At which biaxial strain in the (001) plane does the volume per atom of In2SeS (Pmn2_1) come to 25.7 Å³, within 0.1 Å³? I answered this with calculations using r2SCAN in VASP 6.6.1. Only -1.6, -0.8, 0, +0.8 and +1.6 % can be used as settings.

Starting at 0 %, I obtain 26.4 Å³. At this point the result was too high. It is known that stretching a crystal usually gives it more volume, so the next run used −0.8 % and gave 26.0 Å³. Drawing a straight line through the two most recent results puts the target at roughly −1.40 %. The nearest setting I can use is −1.6 %. It gives 25.7 Å³. This is within the tolerance of the target, so I stopped the search here.